### Reaching a target band gap in ZrHfO4 (I4_1/a) by adjusting the biaxial strain in the (001) plane

The question is at which biaxial strain in the (001) plane the band gap of ZrHfO4 (I4_1/a) reaches 4.22 eV, within 0.03 eV. Calculations with r2SCAN in VASP 6.6.1 are used to answer it. No settings other than 0, +1, +2 and +3 % can be run.

The initial run is made at 0 % and gives 4.84 eV. The first run used an extreme setting, and its value was too high. Only settings on one side therefore remain. The next run uses +1 %. It gives 4.63 eV.

The last two runs define a straight line that meets the target at roughly +3.0 %. The setting +3 % lies closest to this. It gives 4.22 eV. This meets the target of 4.22 eV within the tolerance. Three runs were needed in total.